Goal: a maximum atomic spin moment of 3.130 μB, with a tolerance of 0.050 μB. Candidates: 9 crystals of space group F-43m. Method: r2SCAN in the unnamed code, one crystal per run. For each candidate, earlier calculations have already given the volume per atom:

```
candidate    volume per atom (Å³)
FeCoNi2                      11.0
TiNi4SiO8                     9.8
Fe2PtSi                      12.7
Ta4FeTe4Se4                  25.2
FeCoPd2                      13.6
MnCoAuGe                     15.0
InAgPdRe                     17.0
FeCoPt2                      14.0
MnCoOsSi                     12.1
```

Among crystals of space group F-43m, those with a larger volume per atom mostly have a larger maximum atomic spin moment, according to earlier results. The choice follows that.

1. To begin, FeCoNi2 was calculated. It gives 3.006 μB.
2. The last result is below the target, so the search moves to a larger volume per atom. MnCoOsSi, with 12.1 Å³, gives 3.012 μB.
3. Below target, so Fe2PtSi is chosen for its larger volume per atom of 12.7 Å³. It yields 3.065 μB.
4. To bring the value up, the next candidate has a larger volume per atom: FeCoPd2 (13.6 Å³). It returns 3.297 μB.

The search ends without a match. Judging by the results so far and the rule behind the search, the wanted crystal should have a volume per atom between 12.7 Å³ and 13.6 Å³. None of the untried candidates falls in that range. The closest result was that of Fe2PtSi, at 3.065 μB.